Which pressure gives HfWO5 (Pmn2_1) the required density

The task is to find the pressure at which the density of HfWO5 (Pmn2_1) reaches 7.559 g/cm³, within 0.030 g/cm³. TPSS calculations in VASP provide the answer. We can run calculations only at 0, 4, 8 and 16 GPa.

A first calculation at 0 GPa returns 7.242 g/cm³. The current result is too low, and pressure raises the density. The search therefore tries 8 GPa next and obtains 7.570 g/cm³. The result lies within the tolerance, which ends the search after two runs. An interpolation between runs puts the exact value of 7.559 g/cm³ near 7.73 GPa.